At which strain along [1-100] under uniaxial stress does the mean nearest-neighbour distance of NaCoO2 (R-3m) reach 2.0308 Å, within 0.0001 Å? Calculations with WC in SIESTA 5.4.2 answer this. Calculations are available only at -1, -0.5, 0, +0.5 and +1 %.

At +1 %, the first result is 2.0313 Å. So far the value is too high, and stretching a crystal usually moves its atoms apart. This points to +0.5 %, which gives 2.0311 Å. The last step went the right way but not far enough, so the next run is at 0 %, further on. It gives 2.0308 Å. The result is within the tolerance, so the search stops here, after three runs.